Among 10 sheets that contain selenium, a crystal with a minimum direct gap within 0.1 eV of 1.3 eV is sought. Each candidate is calculated in turn with LDA, using CP2K. The table below lists the mean nearest-neighbour distance of each candidate from earlier calculations.

```
candidate                   form  mean nearest-neighbour distance (Å)
SnSe2               single layer                                2.687
In4TeSeS2           single layer                                2.560
Ge2Sb2Se5               2 layers                                2.761
Sn2Se3S             single layer                                2.633
BiSbTeSe2   parallel, Se over Se                                2.881
ScGe2SbSe5          single layer                                2.707
ScSbTeSe2           single layer                                2.773
SnSeS                   4 layers                                2.612
AlSe                single layer                                2.434
ScInTeSe2           single layer                                2.721
```

For sheets that contain selenium, earlier results indicate that the minimum direct gap is mostly smaller where the mean nearest-neighbour distance is larger. The choice of candidates follows this. Starting with SnSe2, the result is 1.1 eV. This lies below the target. With its smaller mean nearest-neighbour distance of 2.633 Å, Sn2Se3S is calculated next and gives 0.8 eV. Contrary to the rule of thumb, Sn2Se3S lies further from the target. The mean nearest-neighbour distance alone does not decide the result, and the search goes on. Being below the target, this calls for a smaller mean nearest-neighbour distance. SnSeS, at 2.612 Å, gives 0.9 eV. The value is too low, so we turn to In4TeSeS2, whose mean nearest-neighbour distance is smaller at 2.560 Å. Its result is 1.3 eV. With a result inside the tolerance, this is the crystal sought, found after four runs.